Screening crystals that contain arsenic for a target minimum optical phonon frequency

Search among 10 crystals that contain arsenic for a minimum optical phonon frequency of 35 cm⁻¹, tolerance 2 cm⁻¹. Method: PET-OMat-S in UPET, one candidate per run. Earlier runs already give the bulk modulus for all candidates. See the table.

```
candidate    structure  bulk modulus (GPa)
Ga3InAs2N2        P3m1                  73
GaIn4Sb2As3        R3m                  44
Hf3As2S3         P-62m                  96
CoRuAs          P4/nmm                 205
Al4SbAsP2         Pmm2                  68
PtAs2             Pnnm                 133
Na5Cd2As3       I4/mmm                  30
Hg2GeSnAs4         I-4                  52
Al3In2AsP4        Imm2                  70
Ga7As5P2           R3m                  64
```

Earlier results on crystals that contain arsenic are used here. In that group, the minimum optical phonon frequency is mostly higher where the bulk modulus is higher. We start with Al4SbAsP2. Result: 72 cm⁻¹. Too high, so we look for a lower bulk modulus. GaIn4Sb2As3 has 44 GPa. It gives 27 cm⁻¹. The last two results, on a straight line, point to a bulk modulus of about 48 GPa. Hg2GeSnAs4 (52 GPa) is nearest and gives 20 cm⁻¹. Hg2GeSnAs4 breaks the rule of thumb. Its result is further from the target, so the bulk modulus alone is not enough. The search continues. Being below the target, this result points to a higher bulk modulus. Ga7As5P2, with 64 GPa, was therefore calculated next and gives 35 cm⁻¹. This is the crystal that was looked for. The search ends after four runs.